Which of 12 point defects in crystals that contain tantalum has a defect formation energy of 2.20 eV, to within 0.20 eV? Each candidate is calculated in turn with MACE-MPA-0 in MACE. The candidates and their maximum shift of a host atom, taken from earlier calculations, are shown below.

| candidate | crystal structure | defect | max. shift of a host atom (Å) |
|---|---|---|---|
| Ta2Cd2O7 | Fd-3m | Cd vacancy, cell of 43 atoms | 0.50 |
| TiTa4Al18W | Cmmm | Al vacancy (next to 8 Al and 4 Ta), cell of 47 atoms | 0.13 |
| TaW2N3 | P-6m2 | N vacancy (next to 6 W), cell of 23 atoms | 0.08 |
| TaSiC2 | R3m | Ta-on-Si antisite, cell of 28 atoms | 0.19 |
| K2TaNbO6 | Fm-3m | K vacancy, cell of 39 atoms | 0.18 |
| Ta4NbN5 | P-6m2 | Ta vacancy (site 2 of 2), cell of 39 atoms | 0.15 |
| Ti3TaSi4 | Pmmm | Ti vacancy (site 3 of 3), cell of 31 atoms | 0.17 |
| Ta2NbWC4 | P3m1 | Ta vacancy (site 1 of 2), cell of 31 atoms | 0.37 |
| Ba2NaTa3O9 | P-3m1 | O vacancy (5-fold site), cell of 29 atoms | 0.31 |
| TaInSi2O8 | I-4m2 | Si vacancy (site 2 of 2), cell of 35 atoms | 0.19 |
| TaAl10W | P312 | Al vacancy (site 1 of 5), cell of 35 atoms | 0.07 |
| TiTaC2 | R-3m | N interstitial, cell of 29 atoms | 0.16 |

In earlier results for point defects in crystals that contain tantalum, those with a larger maximum shift of a host atom have mostly had a higher defect formation energy. This trend, which holds for point defects in crystals that contain tantalum, is used to guide the choice.

The search starts with the K vacancy in K2TaNbO6, which gives 3.28 eV.

Since this lies above the target, the next candidate is the Al vacancy in TiTa4Al18W, with a smaller maximum shift of a host atom of 0.13 Å. It gives 2.14 eV.

That matches the target of 2.20 eV, and the search stops after two runs.